Search among crystals of space group P-4m2 for a target band gap

Candidates: 15 crystals of space group P-4m2. Target: a band gap of 1.279 eV, within 0.100 eV. Method PBEsol, code GPAW, one candidate per run. Structure relaxation was done separately, with PBE, before these calculations.

Each candidate's mean atomic mass is available in advance, as listed here.

```
candidate	mean atomic mass (u)
ScNbO4	33.64
Cd2TeS	96.12
Si3GeO8	23.74
Fe3Ni3Pt2	91.72
HfSiC2	57.65
LaNbO4	49.30
Cu2NF	40.02
Fe2Pd3Pt3	127.02
LiAgSnSb2	95.41
ScTaN2F2	48.65
GaInP2	61.62
Hf4Ni3P8	75.86
Zn2SeS	60.45
YNbO4	40.97
ZrSn3O8	47.95
```

Trend from earlier results, limited to crystals of space group P-4m2: higher mean atomic mass, mostly smaller band gap. Candidates are picked accordingly. Starting with LiAgSnSb2 gives a band gap of 0.000 eV. To bring the value up, GaInP2 is taken next, with a lower mean atomic mass of 61.62 u. It gives 0.705 eV. A straight line through the last two results puts the target at a mean atomic mass of about 34.11 u. Of the remaining candidates, ScNbO4 comes nearest, with 33.64 u. It gives 1.835 eV. Linear estimate: mean atomic mass about 47.41 u. Nearest remaining candidate: ZrSn3O8, at 47.95 u. Result: 1.753 eV. The value is above the target, so HfSiC2 comes next. Its mean atomic mass, 57.65 u, is higher, and its result is 0.000 eV. Joining the last two results by a straight line, the target corresponds to a mean atomic mass near 50.57 u. Next is LaNbO4, at 49.30 u, giving 1.322 eV. This crystal meets the criterion, so no further candidates are checked.